### Selecting among crystals that contain zirconium by formation energy

The task is to find which of 12 crystals that contain zirconium has a formation energy of -2.7586 eV/atom, within 0.1000 eV/atom. The formation energy is calculated for one candidate at a time with PBEsol in Quantum ESPRESSO.

The following table lists the mean nearest-neighbour distance for each candidate, taken from earlier calculations.

```
candidate,structure,mean nearest-neighbour distance (Å)
ZrHf2WN4,P2/m,2.22
ZrHfO4,I4_1md,2.08
Zr2HfTi3N6,Cm,2.15
ZrSnSe4,I-4,2.54
ZrHfRu2Sb2,R3m,2.70
ZrMo2O8,C2/m,1.79
CaZrHg2S4,Pc,2.54
Zr3HfO8,C2/m,2.09
La2ZrNiO6,P4/mmm,2.10
Sc2ZrPbO6,R32,2.05
Zr5Te4,I4/m,2.93
ZrTiPb2O6,P4/mmm,2.15
```

In crystals that contain zirconium, the formation energy is mostly higher when the mean nearest-neighbour distance is larger, as earlier results show. The search uses this trend to pick candidates.

The first run, for Zr3HfO8, yields a formation energy of -3.5073 eV/atom. The result lies below the target. Next is ZrHf2WN4, whose mean nearest-neighbour distance of 2.22 Å is larger, and the calculation gives -1.4994 eV/atom. Too high. The next candidate, La2ZrNiO6, has a smaller mean nearest-neighbour distance of 2.10 Å and gives -2.8273 eV/atom. This crystal is the one that was looked for, and the search ends after three runs.